Pressure and the lattice parameter c of LiBiO3 (R-3c)

For LiBiO3 (R-3c), which pressure gives a lattice parameter c of 14.1319 Å, within 0.0200 Å? Each run is a PBEsol calculation in the unnamed plane-wave code. Only the following settings are available: 0, 2, 4 and 8 GPa.

A first calculation at 0 GPa yields 14.2226 Å. Because pressure usually shortens the lattice parameters and the current value is too high, the next setting to try is 2 GPa. This yields 14.1233 Å. The tolerance is met. The search stops here. Exactly 14.1319 Å lies at roughly 1.83 GPa, by interpolation between the runs.